### How to search crystals that contain indium for a target effective electron mass

Among 15 crystals that contain indium, we look for one whose effective electron mass comes to 0.27 mₑ, allowing 0.03 mₑ either way. We calculate the effective electron mass with r2SCAN+rVV10 in VASP 6.6.1, one crystal at a time. Before these calculations, the crystal structures had been relaxed with PBEsol.

The following table gives one value per candidate: its band gap, as found in earlier calculations.

```
candidate,band gap (eV)
Al2GaIn2N5 (Cm),1.535
Al2Ga2InN5 (Cm),2.079
YSc2In2N5 (Cm),1.613
AlIn3SbAs3 (Pmm2),0.429
Y2Ga3InN6 (P31m),1.319
GaInB2N4 (P3m1),0.834
InTlI2 (P4/mmm),1.133
Al4GaInN6 (Cm),2.930
GaInCdTe4 (I-4),1.395
ScInSe3 (P6_3/mmc),0.567
SrLaInO4 (I4mm),3.273
AgInTe2 (I-42d),0.525
Sc2GaInS6 (Cm),1.776
ScInS3 (P6_3/mmc),1.234
ScInN2 (P3m1),1.579
```

Earlier calculations on crystals that contain indium show a trend that guides our choice: crystals of this kind with a larger band gap mostly have a larger effective electron mass.

The first candidate is ScInSe3. Its effective electron mass comes out as 0.10 mₑ.

Too low. So the next pick has a larger band gap. InTlI2, with 1.133 eV, gives 0.27 mₑ.

We can stop here: this crystal meets the target of 0.27 mₑ.